Aim: among 11 crystals of space group Cm, find one with a band gap of 2.217 eV, within 0.090 eV. Candidates are calculated one by one with PBEsol in SIESTA 5.4.2. Geometries come from an earlier relaxation with r2SCAN. The candidates, with their known mean atomic mass:

\begin{tabular}{lr}
\hline
candidate & mean atomic mass (u) \\
\hline
Y3Ga2InN6 & 50.42 \\
Al3B5N8 & 15.44 \\
ZrW3Si5 & 87.02 \\
Ga2In3Sb5 & 109.27 \\
Y2ScGa2InN6 & 46.76 \\
In4Ag5Sn & 111.73 \\
Al4Ga3InN8 & 34.00 \\
Al4AsP3 & 34.47 \\
GaB3P4 & 28.26 \\
MgSi2SnN4 & 31.90 \\
ScAl2B5N8 & 16.56 \\
\hline
\end{tabular}

Earlier results suggest a rule for crystals of space group Cm. Those with a higher mean atomic mass mostly show a smaller band gap, and the next candidate is picked accordingly. Starting with ZrW3Si5, the result is 0.000 eV. The result falls short. Choosing a lower mean atomic mass leads to Al3B5N8 (15.44 u), which gives 3.160 eV. On a linear estimate the target needs a mean atomic mass of about 36.80 u. Among the remaining candidates, Al4AsP3 is closest at 34.47 u. Its result is 1.323 eV. Joining the last two points with a straight line gives a mean atomic mass near 25.21 u. GaB3P4, with 28.26 u, is nearest among the rest and gives 0.377 eV. This breaks the rule of thumb, as GaB3P4 lies further from the target. Mean atomic mass is not everything, so the search carries on. Since the value is too low, ScAl2B5N8 is chosen for its lower mean atomic mass of 16.56 u. Its result is 2.234 eV. Having found the crystal that meets the target, the search stops after five runs.